This entry looks for the pressure at which TiNb4N5 (C2/m) has a mean nearest-neighbour distance of 2.135 Å, within 0.001 Å. The runs use PET-OMat-S in UPET 0.3.1. Calculations can be run at 0, 3, 6 and 12 GPa and at no other settings.

Starting at 0 GPa gives a value of 2.164 Å. The value so far is too high. It is known that pressure usually brings the atoms closer together. The next setting is therefore 6 GPa. It gives 2.149 Å.

A linear estimate from the last two runs puts the target near 11.6 GPa. The run is made at 12 GPa, the closest available setting. The result is 2.135 Å. This lies close enough to the target of 2.135 Å. The search stops after three runs.